## A search of films that contain silicon for a given minimum direct gap

Task: find which of 13 films that contain silicon has a minimum direct gap of 5.6 eV, within 0.1 eV. Minimum direct gap is calculated one candidate at a time with PBEsol in VASP 6.6.1. Earlier calculations give the mean nearest-neighbour distance for each candidate:

```json
[
  {"candidate": "CuSi2N3(110)", "crystal structure": "Cmc2_1", "film": "14.2 Å", "mean nearest-neighbour distance (Å)": 1.74},
  {"candidate": "SiO2(100)", "crystal structure": "P4_32_12", "film": "7.6 Å", "mean nearest-neighbour distance (Å)": 1.62},
  {"candidate": "Sc2Si2O7(110)", "crystal structure": "C2/m", "film": "10.1 Å", "mean nearest-neighbour distance (Å)": 1.71},
  {"candidate": "BeSiAs2(110)", "crystal structure": "I-42d", "film": "15.1 Å", "mean nearest-neighbour distance (Å)": 2.26},
  {"candidate": "SiGeN2O(001)", "crystal structure": "P2_1", "film": "4.8 Å", "mean nearest-neighbour distance (Å)": 1.70},
  {"candidate": "MgSiAs2(110)", "crystal structure": "I-42d", "film": "12.6 Å", "mean nearest-neighbour distance (Å)": 2.40},
  {"candidate": "Ca2Si2As3Br3(010)", "crystal structure": "Cm", "film": "8.2 Å", "mean nearest-neighbour distance (Å)": 2.47},
  {"candidate": "Si2GeN4(010)", "crystal structure": "P2_1/m", "film": "6.0 Å", "mean nearest-neighbour distance (Å)": 1.69},
  {"candidate": "ZnSiP2(11-20)", "crystal structure": "P3m1", "film": "3.7 Å", "mean nearest-neighbour distance (Å)": 2.19},
  {"candidate": "CdSiTeC(11-20)", "crystal structure": "R3m", "film": "3.9 Å", "mean nearest-neighbour distance (Å)": 2.04},
  {"candidate": "CaLi4MgSi2(11-20)", "crystal structure": "R3m", "film": "11.2 Å", "mean nearest-neighbour distance (Å)": 2.61},
  {"candidate": "ZrSiC2(11-20)", "crystal structure": "R3m", "film": "8.2 Å", "mean nearest-neighbour distance (Å)": 1.94},
  {"candidate": "Si15P2N18(0001)", "crystal structure": "–", "film": "7 Å, P at the surface", "mean nearest-neighbour distance (Å)": 1.71}
]
```

Earlier results for films that contain silicon mostly pair a larger mean nearest-neighbour distance with a smaller minimum direct gap. The next candidate is chosen on that basis.

Sc2Si2O7(110) is calculated first and gives 4.3 eV. The result is below target. Next is Si2GeN4(010), with a smaller mean nearest-neighbour distance of 1.69 Å, giving 1.7 eV. Si2GeN4(010) does not follow the rule of thumb. Its result moved away from the target, so mean nearest-neighbour distance alone does not decide. To raise the value, SiO2(100) (mean nearest-neighbour distance 1.62 Å, so smaller) is tried: 5.6 eV. The result lies within the tolerance, so the search stops at this crystal.